### A wanted density and where to find it among crystals of space group P-6m2

Using rev-vdW-DF2 in VASP 6.6.1, we calculate the density of 9 crystals of space group P-6m2 one at a time until we find one that reaches 4.987 g/cm³ within 0.100 g/cm³.

As a guide, the following table gives the known mean atomic mass of each candidate.

```
candidate  mean atomic mass (u)
TaInSe4                     102
PbC11                        28
Ga2TeSe                      87
CrSbI                       100
TiWTe4                      124
CdPbTe2                     144
NbReTe4                     132
NbPF                         48
ZnGeN2                       42
```

For crystals of space group P-6m2, earlier results suggest that the mean atomic mass and the density tend to rise together: a higher mean atomic mass mostly comes with a higher density. This helps us choose among the candidates.

The search opens with Ga2TeSe, whose calculated density is 5.150 g/cm³.

As the last result is too high, we pick NbPF, whose mean atomic mass of 48 u is lower, and find 5.014 g/cm³.

With this result inside the tolerance, we have found the crystal we were looking for.